**The formation energy across crystals of space group R3m that contain oxygen: finding a match**

Which of 8 crystals of space group R3m that contain oxygen has a formation energy of -2.53 eV/atom, give or take 0.10 eV/atom? To answer this, we calculate the formation energy of one candidate after another, using WC in SIESTA. Earlier calculations already give the volume per atom for each candidate, as listed in the following table.

```
candidate  volume per atom (Å³)
Mg2ZnCdO4                 10.44
BaTiO3                    12.78
CaHfO2F2                  12.06
GaCuO2                    12.00
GaCuSeO                   16.37
RbIO3                     17.91
SrHfO2F2                  13.07
RbClO3                    16.80
```

For crystals of space group R3m that contain oxygen, earlier results suggest that a larger volume per atom mostly goes with a higher formation energy. This trend helps us decide which candidate to try next. We begin the search with CaHfO2F2, obtaining a formation energy of -3.77 eV/atom. Too low. A crystal with a larger volume per atom should bring us closer, so we try SrHfO2F2 with 13.07 Å³, which gives -3.73 eV/atom. That falls short of the target, so we move to GaCuSeO, which has a larger volume per atom of 16.37 Å³. The calculation gives -0.61 eV/atom. We were looking for a crystal that meets the target of -2.53 eV/atom, and three runs have not produced one. Following the rule that guided the search and taking the results so far into account, such a crystal would need a volume per atom somewhere between 13.07 Å³ and 16.37 Å³. None of the candidates still untried lies in that range, so the search closes here, with the -3.73 eV/atom of SrHfO2F2 as the closest result.